## NaTaN2 (R-3m): mean nearest-neighbour distance against pressure

The task is to determine the pressure that brings the mean nearest-neighbour distance of NaTaN2 (R-3m) to 2.161 Å, allowing a deviation of 0.002 Å. Each run is a PBEsol calculation in VASP. Consider only 0, 2.5, 5, 7.5 and 10 GPa, since runs at any other setting are not possible here.

We begin at 7.5 GPa and obtain 2.171 Å.

With the value too high, the next setting is chosen on the side indicated by the fact that pressure usually brings the atoms closer together. This is 10 GPa, and the result is 2.162 Å. Since this agrees with the target 2.161 Å within the tolerance, the search stops here.